Which of 12 crystals of three elements has a band gap of 5.347 eV, within 0.200 eV? To find out, I calculated the band gap with HSE06 in the unnamed code for one candidate after another. All structures come from an earlier relaxation with PBEsol, and I used them as they were. For all candidates the mean atomic mass was known beforehand, as listed here.

| candidate | mean atomic mass (u) |
|---|---|
| ZrSiO4 (I4_1/amd) | 30.55 |
| TlBiS2 (P6_3/mmc) | 119.37 |
| CdMoF6 (R-3) | 40.29 |
| HfWO5 (Pmc2_1) | 63.19 |
| Mn2CrS3 (C2/m) | 43.01 |
| InBN2 (R3m) | 38.41 |
| Ti3NbCu2 (P4/mmm) | 60.60 |
| BaRuO3 (cubic perovskite) | 57.28 |
| Al3FeNi4 (Cmmm) | 46.45 |
| ZrHfO4 (P2_1/c) | 55.62 |
| MgTiO3 (R-3) | 24.03 |
| InAu12Sb3 (Fmm2) | 177.73 |

The choice of candidates follows earlier results for crystals of three elements: there, those whose mean atomic mass is higher mostly have a band gap that is smaller.

For the first candidate, TlBiS2, I obtained 0.849 eV. That is too low, so I moved to a crystal with a lower mean atomic mass: InBN2, at 38.41 u. It gave 1.909 eV. Too low. I picked MgTiO3 next, with a lower mean atomic mass of 24.03 u, and obtained 5.312 eV. Since this result is within the tolerance, I stopped here. This is the crystal the search was for.